## Which of the crystals that contain barium has the wanted formation energy

Here are 12 crystals that contain barium. We want one whose formation energy comes to -2.378 eV/atom, within 0.100 eV/atom. Candidates are calculated one after another with PBE in SIESTA.

The following table shows the volume per atom of each candidate. These values come from earlier calculations.

```
candidate,volume per atom (Å³)
Ba2PbO4 (Pbam),18.6
BaSrBi5Sb (P4/mmm),33.3
Ba2TaSbO6 (R-3),15.9
BaCl2 (Pnma),30.4
BaCaZr2O6 (Pm),14.9
Ba2ScBiO6 (P4/mmm),15.6
Ba2In2O5 (I4/mmm),17.9
Ba2ZrPbO6 (Fm-3m),15.9
Ba2SnO4 (Pbam),17.5
BaNi2P2 (I4/mmm),18.6
BaSrZr2O6 (P4/mmm),14.9
Ba2SrNb3O9 (P-3m1),13.8
```

In earlier results for crystals that contain barium, those with a larger volume per atom mostly had a higher formation energy. This rule shapes which candidate comes next. The first candidate is Ba2SrNb3O9. Its formation energy comes out at -3.039 eV/atom. The result falls short. We turn to a crystal with a larger volume per atom: Ba2PbO4, at 18.6 Å³. Its result is -2.113 eV/atom. A straight line through the last two results puts the target at a volume per atom of about 17.2 Å³. Of the candidates left, Ba2SnO4 comes nearest, at 17.5 Å³. It gives -2.384 eV/atom. It lies within the tolerance, so this is the crystal that was sought. The search took three runs.